The shear strain between [0001] and [1-100] at which WS2 (P6_3/mmc) has a minimum optical phonon frequency of 17.7 cm⁻¹ (tolerance 0.5 cm⁻¹) is determined from a series of rev-vdW-DF2 calculations with VASP. Calculations are available only at 0, +2.25, +4.5 and +6.75 %.

An initial calculation at 0 % gives 26.6 cm⁻¹. The value from the first run, taken at the outermost setting, was too high. This left one side of the range open, and +4.5 % was tried next, with the result 20.4 cm⁻¹. The straight line through the previous two results meets the target at roughly +6.5 %, so the next run is at +6.75 %, the closest setting available. It gives 17.6 cm⁻¹. The deviation from the target 17.7 cm⁻¹ is within the tolerance, so the search stops here.